The biaxial strain in the (11-20) plane is sought at which K3Li3AsP (R3m) has a strain normal to the plane of −0.5 %, within 0.1 %, using calculations with PBEsol in Quantum ESPRESSO. No settings other than -1.5, -0.75, +0.75 and +1.5 % were accessible to the calculations.

A first calculation at −1.5 % gives 1.0 %. It is known that a crystal that is stretched in a plane usually gets thinner across it. As the current value is too high, the next run uses +0.75 % and gives −0.4 %. With this value inside the tolerance, no further runs are needed.